## MoS2 (P6_3/mmc): finding the biaxial strain in the (0001) plane that gives a chosen electronic permittivity

The question is which biaxial strain in the (0001) plane gives MoS2 (P6_3/mmc) an electronic permittivity of 12.605, to within 0.006. I answered it with PBE+D3(BJ) calculations in VASP. Runs are only available at -2.4, -1.6, -0.8 and 0 %.

First run at 0 %, result 12.739.
The value from the first run, at the edge of the available settings, is too high. That leaves one direction only, and -0.8 % gives 12.656.
A straight line through the last two runs reaches the target at about -1.29 %. The nearest available setting is -1.6 %, which gives 12.601.
That meets the target of 12.605 within the tolerance, so no further runs are needed.